We search for the pressure that brings the change in volume per atom of SnS2 (CdI2 type) to -9.40 %. The tolerance is 0.40 %. All runs use PBE+D3(BJ) in GPAW 26.7.0. The settings available for runs are 1.5, 3, 4.5 and 6 GPa, and no others.

A run at 3 GPa comes first. It gives -7.22 %. This is too high. One run does not show which way to go. A second run at 1.5 GPa gives -4.26 %. A straight line through the two latest points suggests 4.1 GPa. Running at 4.5 GPa, as close as the settings allow, gives -9.56 %. The tolerance is met, so the search ends. It took three runs in total.

The runs appear below in the order in which they were carried out.

```
pressure (GPa),change in volume (%)
3,-7.22
1.5,-4.26
4.5,-9.56
```